Question: which of the 11 films that contain hafnium reaches an electron affinity of 3.4 eV, within 0.1 eV? It is answered by calculating one candidate at a time with PBEsol in GPAW 26.7.0.

Known band gaps of the candidates, from earlier calculations, are listed below.

```
candidate	crystal structure	film	band gap (eV)
Hf2Ti2SO7(100)	–	8 Å, S at the surface	2.84
HfSnO4(100)	Cmmm	6.8 Å	1.81
HfSiO4(110)	I4_1/amd	11.6 Å	4.57
Hf3SiO8(010)	Cmmm	9.9 Å	2.12
Hf5Se2O8(100)	–	12 Å, Se at the surface	0.28
Hf3Sn3S10O2(110)	–	8 Å, O at the surface	0.78
Zr3Hf2O10(100)	–	9 Å, Hf at the surface	3.23
HfTiO4(010)	Pc	4.7 Å	3.83
Hf3Se2O4(001)	–	8 Å, Se at the surface	0.90
Hf2TiO6(010)	–	8 Å, Ti at the surface	2.32
Hf2SeO3(100)	–	10 Å, Se at the surface	0.73
```

Guide for the choice: in earlier results for films that contain hafnium, the electron affinity is mostly smaller where the band gap is larger. The first candidate is HfSnO4(100), with an electron affinity of 6.0 eV. Too high. Next is HfSiO4(110), chosen for its larger band gap of 4.57 eV, and it gives 3.4 eV. The calculation for HfSiO4(110) gives 3.4 eV, which meets the target. In total, two runs were made.